The target was a band gap of 3.37 eV, within 0.10 eV. The candidates were 10 crystals that contain tin. I calculated one at a time, with PBE+SOC in VASP. Before these runs, the structures were relaxed with a different method, PBEsol. These are the known mean atomic masses of the candidates:

| candidate | structure | mean atomic mass (u) |
|---|---|---|
| Cd2Sn2SeS3 | Cm | 79.67 |
| Zr3Sn | Fm-3m | 98.10 |
| Si2SnO6 | C2 | 30.10 |
| Mg2Sn2SeS3 | Cm | 57.65 |
| Hf2SnO6 | C2 | 63.52 |
| Ge9Sn | Imm2 | 77.24 |
| NbSiSnC | Pmm2 | 62.93 |
| InSn2N | P6_3/mmc | 91.56 |
| Si3Ge4Sn | P-43m | 61.69 |
| Sr2ZrSnO6 | I4/m | 48.12 |

The choice follows a trend seen for crystals that contain tin: where the mean atomic mass is higher, the band gap is mostly smaller.

First up was Mg2Sn2SeS3. The result was 0.78 eV.

That is too low, so I picked a crystal with a lower mean atomic mass: Si2SnO6, at 30.10 u. It gave 3.38 eV.

That matches 3.37 eV within the tolerance. This is the one. It took two runs.